**Which biaxial strain in the (100) plane gives WMoAs2P2 (Cm) the density we want?**

At which biaxial strain in the (100) plane does the density of WMoAs2P2 (Cm) reach 8.47 g/cm³, to within 0.02 g/cm³? Calculations with PET-OMAD-S in UPET 0.3.1 can answer that. Runs are possible at -1, 0, +1 and +2 %, and at no other settings.

To begin with, a calculation at +1 % yields 8.59 g/cm³. It is well established that stretching a crystal usually lowers its density. Given that the current value is too high, +2 % is the natural next choice, and it yields 8.47 g/cm³. That is within the tolerance, so the search ends after two runs.